The aim was to find the biaxial strain in the (001) plane at which ZrCuHg2 (F-43m) attained a Fermi velocity of 5.653 ×10⁵ m/s within 0.020 ×10⁵ m/s. Calculations were performed with r2SCAN in GPAW. Only the settings 0, +1, +2 and +3 % were available for the calculations.

The starting point was 0 %, with a result of 5.995 ×10⁵ m/s. With the first result too high at an end of the available range, all remaining candidates lay on a single side. +1 % was tried next and gave 5.930 ×10⁵ m/s.

The previous step moved toward the target without reaching it. A run further along, at +2 %, yielded 5.795 ×10⁵ m/s. A linear estimate based on the last two runs gave about +3.1 %, and the next calculation was made at the nearest setting, +3 %. It gave 5.658 ×10⁵ m/s. With this value within the tolerance, the search ended.